We want to find the strain along [100] under uniaxial stress at which Al2Ga3InAs4P2 (P1) has a transverse strain of 0.6 %, within 0.1 %. The runs are done with GFN1-xTB in tblite 0.8.0. Keep in mind that calculations are available only at -2, -1, +1 and +2 %, so the answer has to be one of these settings.

We start at +1 % and obtain −0.3 %.

So far the result is too low. Recall that a crystal that is stretched in one direction usually shrinks across it. Following that, we try −2 % next and obtain 0.6 %.

The target is met within the tolerance, and the search is complete.